Searching sheets that contain aluminium for a wanted electron affinity

We search 10 sheets that contain aluminium for one with an electron affinity of 5.060 eV, allowing 0.100 eV either way. Each candidate is calculated on its own, with PBE+D3(BJ) in GPAW 26.7.0. Here is the band gap for each candidate, as found in earlier calculations:

```json
[
  {"candidate": "AlGaCl6", "form": "single layer", "band gap (eV)": 3.91},
  {"candidate": "AlCuI4", "form": "3 layers", "band gap (eV)": 0.47},
  {"candidate": "Li3AlGa2S6", "form": "2 layers", "band gap (eV)": 2.32},
  {"candidate": "MgAl2H8", "form": "3 layers", "band gap (eV)": 4.52},
  {"candidate": "AlGaIn2Se6", "form": "single layer", "band gap (eV)": 1.17},
  {"candidate": "AlHO2", "form": "3 layers", "band gap (eV)": 4.49},
  {"candidate": "AlCl3", "form": "5 layers", "band gap (eV)": 5.32},
  {"candidate": "Al2PCl", "form": "2 layers", "band gap (eV)": 0.68},
  {"candidate": "AlAuSe2", "form": "2 layers", "band gap (eV)": 0.55},
  {"candidate": "Al2Cu2Bi2S3Cl8", "form": "single layer", "band gap (eV)": 1.37}
]
```

We can use a trend seen in earlier results for sheets that contain aluminium. Those with a larger band gap mostly have a smaller electron affinity, which tells us where to look.

Our first candidate, AlGaCl6, gives 3.995 eV.

We are below the target, which points to a smaller band gap. The next candidate is Al2Cu2Bi2S3Cl8, with a band gap of 1.37 eV, and it gives 4.817 eV.

If we draw a straight line through the last two results, the target falls at a band gap of about 0.62 eV. The closest remaining candidate is Al2PCl (0.68 eV), which gives 5.034 eV.

We have found our crystal, so the search is finished.